**Searching films with (010) faces for one with the wanted ionisation energy**

I looked for one of 10 films with (010) faces with an ionisation energy of 4.89 eV within 0.07 eV, calculating the candidates one by one with r2SCAN in VASP 6.6.1. For the geometries, I used structures that had been relaxed with PBEsol beforehand.

The candidates' band gaps, from calculations done earlier, are set out in this table:

| candidate | crystal structure | film | band gap (eV) |
|---|---|---|---|
| LaCO(010) | C2/m | 5.9 Å | 3.12 |
| Ge5Te4S(010) | Cm | 6.1 Å | 0.58 |
| Sn2TeS(010) | Cm | 4.3 Å | 1.37 |
| K2PdO2(010) | Immm | 7.9 Å | 0.30 |
| Ga2AsP(010) | Cm | 11.7 Å | 1.54 |
| ZrSiN2F2(010) | – | 7 Å, F at the surface | 3.15 |
| Mg2ZnHg2Te5(010) | Cm | 9.0 Å | 1.83 |
| Nb2Te3(010) | C2/m | 3.6 Å | 0.28 |
| GeSnN2(010) | Ima2 | 7.7 Å | 1.55 |
| TiSnO4(010) | Cmmm | 13.3 Å | 2.32 |

For films with (010) faces, previous results suggest that where the band gap is larger, the ionisation energy is mostly higher too. I let that guide the search.

The first candidate was Sn2TeS(010), with an ionisation energy of 4.97 eV.

Being above the target, this pointed towards a smaller band gap, so I took Ge5Te4S(010) next, with a band gap of 0.58 eV, and got 4.84 eV.

This crystal fits the target, so no further candidates needed checking.